Which biaxial strain in the (001) plane gives MgCdGe2P4 (I-4) an in-plane stress of -2.177 GPa? A deviation of up to 0.200 GPa is accepted. The in-plane stress is calculated with PET-OMat-S in UPET. Only -2.4, -1.2, +1.2 and +2.4 % are open to calculation.

The first setting tried is +2.4 %. It yields 1.870 GPa. The result is too high, and more stretching needs more tensile stress. So +1.2 % is the next setting. It yields 1.036 GPa.

The linear estimate from the last two runs is about -3.4 %. We take -2.4 %, the nearest available, and obtain -2.309 GPa. The target is met at -2.4 %, with -2.309 GPa. That took three runs in total.